## Finding the pressure that gives Si3Ge2SnC2 (Pm) a chosen lattice parameter a

The pressure is varied until the lattice parameter a of Si3Ge2SnC2 (Pm), calculated with PET-OMAD-S in UPET, lies within 0.0100 Å of 4.9796 Å. The choice is limited to 0, 5, 10, 15 and 20 GPa, since runs are possible only there.

The first result, at 20 GPa, is 4.6938 Å. The value so far is too low. Since pressure usually shortens the lattice parameters, the next setting is 10 GPa, which gives 4.8170 Å. A linear estimate from the last two runs puts the target near −3.2 GPa. The closest available setting is 0 GPa, which gives 4.9769 Å. The search therefore ends, since the result is within the tolerance.